**Searching among crystals that contain phosphorus for a given volume per atom**

Here we search 16 crystals that contain phosphorus for a volume per atom of 12.8 Å³, allowing 0.5 Å³ either way. Every calculation is a MACE-MPA-0+D3(BJ) run in MACE 0.3.16, made for one candidate before moving on.

Each candidate's mean atomic mass is available in advance, and the values are set out below.

```
candidate,structure,mean atomic mass (u)
Al2GaSb2P,Cm,66.36
GaBSbP,P3m1,58.32
Ga2In8As8PN,C2,85.12
CaMgPI,R3m,55.56
Cs2AsPH4O8,Pm,31.48
GaInSbP,P3m1,84.32
NbPO5,P4/nmm,29.12
B6P5N,P31m,19.48
Ga7InAs7P,Cm,72.39
GaIn3As2P2,Amm2,78.25
Y2AsPO8,I-4m2,34.31
AlGa3SbP3,R3m,56.35
Al7Ga2InP10,Pm,37.64
SbPO4,P2_1/m,36.12
GeP,C2/m,51.80
In2PN,R3m,68.66
```

We are guided by earlier results for crystals that contain phosphorus: within this group, a higher mean atomic mass mostly goes with a larger volume per atom.

Starting with AlGa3SbP3, the calculation gives 22.0 Å³. Since the value is too high, we choose B6P5N, with a lower mean atomic mass of 19.48 u, and obtain 10.8 Å³. A straight line through the last two results puts the target at a mean atomic mass of about 26.06 u. Of the candidates left, NbPO5 (29.12 u) comes nearest, and it gives 12.5 Å³. This crystal is therefore the one we wanted, found after three runs.